Target: a density of 8.038 g/cm³ for Mg2Cd3Ag3 (P-6m2), within 0.005 g/cm³. Setting varied: strain along [1-100] under uniaxial stress. Method: PBEsol in VASP. Values are available at -1.6, -0.8, 0, +0.8 and +1.6 %. Other settings have no entries.

At 0 %, the first run gives 7.998 g/cm³.

The last value was too low. It is known that stretching a crystal usually lowers its density. The next run therefore uses −1.6 %, and the result is 8.053 g/cm³.

A linear estimate from the last two runs gives about −1.16 %. We run at the nearest setting, −0.8 %, and get 8.027 g/cm³.

The results for −1.6 % and −0.8 % lie on either side of 8.038 g/cm³. No setting lies between them. Neither result is within the tolerance. The best one is −0.8 %, which gives 8.027 g/cm³. A straight line gives about −1.14 % for the target.

The table below lists all runs described above, in the order they were made.

| strain (%) | density (g/cm³) |
|---|---|
| 0 | 7.998 |
| −1.6 | 8.053 |
| −0.8 | 8.027 |